At which biaxial strain in the (0001) plane does the mean nearest-neighbour distance of InSe (P6_3/mmc) reach 2.6544 Å, within 0.0010 Å? Calculations with PBE+D3(BJ) in VASP answer this. Runs could be performed at -0.8, 0, +0.8 and +1.6 % and at no other settings.

At +1.6 %, the first run yields 2.6763 Å. Here the value was too high, and stretching a crystal usually moves its atoms apart. The next setting chosen on that basis was 0 %, giving 2.6613 Å. By a linear estimate from the last two runs, the target lies at about −0.74 %. At −0.8 %, the nearest setting available, the value is 2.6539 Å. The result falls within the tolerance, which concluded the search.